This search goes through 11 crystals that contain cadmium to find a Young's modulus of 110 GPa, within 3 GPa. We calculate the Young's modulus with SevenNet-0 in SevenNet 0.13.0 for one crystal at a time.

For each candidate, the formation energy is already known from earlier calculations:

| candidate | structure | formation energy (eV/atom) |
|---|---|---|
| Mg3CdTe2S2 | Cmm2 | -0.98 |
| Cd2SnTe2Se | Imm2 | -0.37 |
| Zn5Cd3Se3S5 | Cm | -0.70 |
| ScInCdO4 | R3m | -2.10 |
| Ca2ZnCdO4 | P4/mmm | -2.05 |
| MgCd3Se2S2 | Amm2 | -0.80 |
| Sc2Zn2CdO6 | R3m | -2.28 |
| Mg3CdO4 | Cm | -2.23 |
| In4CdSb4S | R3m | -0.20 |
| Zn2Al2CdO6 | R3m | -1.99 |
| ZnCdSi2O6 | C2/c | -2.20 |

To choose among the candidates, the search uses what earlier results show for crystals that contain cadmium, namely that a higher formation energy mostly comes with a lower Young's modulus.

1. A first calculation for ScInCdO4 yields 94 GPa.
2. Since the value is too low, we choose Sc2Zn2CdO6, with a lower formation energy of -2.28 eV/atom. The calculation gives 109 GPa.

With this result, the search has found the crystal it needs.